### Dependence of the mean nearest-neighbour distance of CaO (rock salt) on pressure

This section determines the pressure at which the mean nearest-neighbour distance of CaO (rock salt) equals 2.358 Å to within 0.003 Å, using AFQMC calculations in the unnamed code. The set of settings at which runs are possible is limited to 0, 4, 8 and 12 GPa.

The initial run is made at 0 GPa and yields 2.404 Å.

The current value is too high. It is known that pressure usually brings the atoms closer together. The search therefore moves to 4 GPa, which yields 2.379 Å.

The straight line through the two most recent results meets the target at roughly 7.4 GPa. At 8 GPa, the nearest setting that can be used, the calculation gives 2.356 Å.

This value meets the target of 2.358 Å within the tolerance, and no further run is needed.